Here the pressure serves as the setting to be tuned. The goal is a volume per atom of 15.72 Å³ for ZrTiSi2 (Pmmm), within 0.07 Å³, as calculated with PBE in SIESTA. The search is restricted to 0, 3, 6, 9 and 12 GPa, since runs are possible at these settings alone.

The initial setting is 0 GPa. It gives 16.51 Å³.

It is known that pressure lowers the volume per atom. With the current value too high, this fixes the side on which the next setting lies. The run at 6 GPa gave 15.72 Å³. This value is within the tolerance. The search ends after two runs.